Using PBE in CP2K, we calculate the formation energy of 12 crystals that contain titanium one at a time until one reaches -3.046 eV/atom, within 0.080 eV/atom. The table lists the mean nearest-neighbour distance of every candidate, taken from earlier calculations.

```
candidate    structure  mean nearest-neighbour distance (Å)
TiTaSiC            R3m                               2.2892
TiMoSnTe6           Cm                               2.8011
TiNbAl6         P4/mmm                               2.7193
Ti2NbVSi8         Amm2                               2.4935
Ba4TiSn3O12      Im-3m                               2.2379
TiNbAl10          P312                               2.8091
HfTiSe4           Imma                               2.6061
TiNbSn2O6       P4/mmm                               2.1451
TiSi2SnO8           Pm                               1.8583
Ti3V2Ge3      P6_3/mcm                               2.5648
TiMoN2              Cc                               2.1483
TiO2          P6_3/mmc                               1.8213
```

Earlier results on crystals that contain titanium point to a trend: where the mean nearest-neighbour distance is larger, the formation energy is mostly higher. This trend guides the choice.

Our first choice, TiSi2SnO8, yields -2.280 eV/atom. Too high. A smaller mean nearest-neighbour distance should help, so we try TiO2 (1.8213 Å) and get -3.005 eV/atom. So this is the crystal we want. The search takes two runs in total.